**Screening point defects in crystals that contain scandium for a target substitution energy**

This search examines 14 point defects in crystals that contain scandium for a substitution energy of 3.120 eV, with a tolerance of 0.300 eV. Each candidate is calculated individually with PBEsol, using VASP 6.6.1.

The candidates and their change in volume per atom, as known from earlier calculations, are given in the table below.

```
candidate   crystal structure                      defect  change in volume (%)
Sc3Te3N                 P-62m  Si-doped, cell of 28 atoms                 1.746
Sc3In              Cu3Au type  Zn-doped, cell of 32 atoms                -0.967
MgScB4                   Pmmm  In-doped, cell of 24 atoms                 1.319
Sc2Ga3InN6                 Pm  Al-doped, cell of 24 atoms                -0.906
ScGa2InO6               P-3m1  Zn-doped, cell of 30 atoms                 0.473
Sc2Si2O7                Fd-3m  Cd-doped, cell of 44 atoms                 1.277
ScGaBi2O6                  R3  Ge-doped, cell of 40 atoms                -0.344
ScGaInN3                 P3m1  Zn-doped, cell of 24 atoms                 0.420
ScAl2GaO6                  R3  Zn-doped, cell of 40 atoms                 1.499
ScZnGaO4                  R3m   N-doped, cell of 28 atoms                 0.508
YScAl4N6                   Cm  Ge-doped, cell of 36 atoms                 3.996
ScCo2Si2               I4/mmm  Pt-doped, cell of 25 atoms                 1.886
Sc2AlInN4                Pmm2  Sn-doped, cell of 32 atoms                 1.923
YScGaAu                 P-43m  Ti-doped, cell of 32 atoms                -1.704
```

For point defects in crystals that contain scandium, earlier results indicate that the substitution energy is mostly higher where the change in volume per atom is larger. This trend is used to choose the next candidate.

The search begins with Ge-doped YScAl4N6, which gives 6.535 eV.

This is too high, so a crystal with a smaller change in volume per atom is taken next. The choice is Sn-doped Sc2AlInN4, with a change in volume per atom of 1.923 %, and it gives 3.437 eV.

A linear estimate from the last two results places the target near a change in volume per atom of 1.711 %. The nearest remaining candidate is Si-doped Sc3Te3N, with 1.746 %, which yields 3.309 eV.

It is thus the crystal that was sought, and the search ends here.